**The biaxial strain in the (001) plane required for a target density in NaHO (Cmcm)**

The aim was to find the biaxial strain in the (001) plane for which the density of NaHO (Cmcm) equals 1.971 g/cm³ within 0.004 g/cm³. All runs used PBE in VASP. Calculations are available only at the following settings: -3, -2, -1 and 0 %.

The first run, at −1 %, gives 1.997 g/cm³. It is known that stretching a crystal usually lowers its density. As the value so far was too high, the search moved to 0 %, where the result was 1.970 g/cm³. With the target of 1.971 g/cm³ reproduced within the tolerance, the search is complete. Interpolated between the runs, exactly 1.971 g/cm³ would be attained at roughly −0.04 %.